### Selecting among crystals that contain aluminium by band gap

Among 13 crystals that contain aluminium, we seek one with a band gap of 1.06 eV, allowing a deviation of 0.05 eV. Each candidate is calculated separately with PBE+D3(BJ), using CP2K 2026.2. Values of the mean nearest-neighbour distance for all candidates, taken from earlier calculations, appear in the following table.

```
candidate,structure,mean nearest-neighbour distance (Å)
NaAlGa,P4/nmm,2.799
Al4SbAs2P,Pm,2.443
AlGaSbAs,Pmm2,2.534
Al2PN,Pmn2_1,2.014
Al3InAs2P2,Pm,2.424
AlGaTeSe2,R3m,2.628
Al4Sb3As,P-43m,2.564
Al4AsP3,Amm2,2.373
Al2GaAsP2,P3m1,2.378
Al3InSbAs3,Ima2,2.515
AlInBAs3,Cm,2.251
AlGa2As3,Imm2,2.461
AlBN2,Cm,1.662
```

For crystals that contain aluminium, earlier results show that the mean nearest-neighbour distance and the band gap mostly move in opposite directions, with a larger mean nearest-neighbour distance usually meaning a smaller band gap. This pattern guided which candidates were tried. For AlGaTeSe2, the first crystal tried, the result is 0.00 eV. The value falls short, so Al4AsP3 is calculated next, as its mean nearest-neighbour distance of 2.373 Å is smaller. This gives 1.36 eV. The last two results, joined by a straight line, point to a mean nearest-neighbour distance of about 2.429 Å. Since Al3InAs2P2 comes nearest among those left, with 2.424 Å, it is calculated next and gives 1.05 eV. With this the search ended, since this crystal meets the target of 1.06 eV, after three runs in total.